## A screen of crystals that contain silicon by formation energy

We looked among 12 crystals that contain silicon for one whose formation energy came to -0.32 eV/atom, within 0.03 eV/atom, calculating one candidate after another with SCAN in GPAW.

For each candidate, the volume per atom was known from previous calculations. These values are collected in the following table.

```
candidate     structure  volume per atom (Å³)
SiPb        zinc blende                 29.27
Be2SiGeP4           I-4                 17.06
SiGe          NiAs type                 17.73
Be2SiGeAs4          I-4                 19.31
Si6GeSn           P-42m                 21.94
SiPb              I-4m2                 23.72
HfSiC2              R3m                 13.05
Fe6SiGe2          P-62m                 12.01
HfSiC2            P-4m2                 12.99
Si3Sn             P-4m2                 23.24
In2SiF6           Fm-3m                 16.85
SiC            wurtzite                 10.37
```

For crystals that contain silicon, earlier results suggested that a larger volume per atom usually meant a higher formation energy, so the search followed that lead.

First came SiPb (zinc blende), and its formation energy turned out to be 0.39 eV/atom. Too high, and the search moved to a smaller volume per atom, choosing SiPb (I-4m2) (23.72 Å³), which gave 0.60 eV/atom. With SiPb (I-4m2), the result drifted away from the target, showing that the volume per atom was not the whole story. The search carried on. With the result too high, the next pick was SiGe, whose volume per atom was smaller at 17.73 Å³. It gave 0.44 eV/atom. With the result too high, the next pick was HfSiC2 (P-4m2), whose volume per atom was smaller at 12.99 Å³. It gave -0.08 eV/atom. A linear estimate from the last two results pointed to a volume per atom of roughly 10.80 Å³. The closest candidate left was SiC (10.37 Å³), which gave -0.30 eV/atom. This was the crystal in question, since its value lay within the tolerance of the target.